Target mean nearest-neighbour distance in crystals that contain germanium

Using PBE in VASP, the mean nearest-neighbour distance is calculated for candidates from 11 crystals that contain germanium in turn until one lies within 0.04 Å of 3.13 Å.

Known values of mean atomic mass for all candidates are listed here.

```
candidate	mean atomic mass (u)
Ge3SnSe2S2 (Imm2)	69.8
Ca3GeP (Pm-3m)	44.8
TiSiGe (P2)	49.5
Co2Pd4SiGe2 (Pm)	79.7
Al2SiGeO7 (Cm)	24.2
Ge3Sn3N8 (P-6)	49.0
CeCo2GeSn (I4mm)	89.9
SiGe3Sn2N8 (C2/m)	42.5
Si5Ge3 (P-43m)	44.8
Ag2GeS3 (Cc)	64.1
CsGeI2Br (C2)	107.8
```

Among crystals that contain germanium, a higher mean atomic mass has mostly gone with a larger mean nearest-neighbour distance in earlier results. The choice of candidates follows this trend.

The search starts with CeCo2GeSn, which gives 2.52 Å. The value falls short of the target, so the search moves to a higher mean atomic mass. CsGeI2Br, at 107.8 u, gives 3.13 Å. This crystal is the one that was looked for, and the search ends here.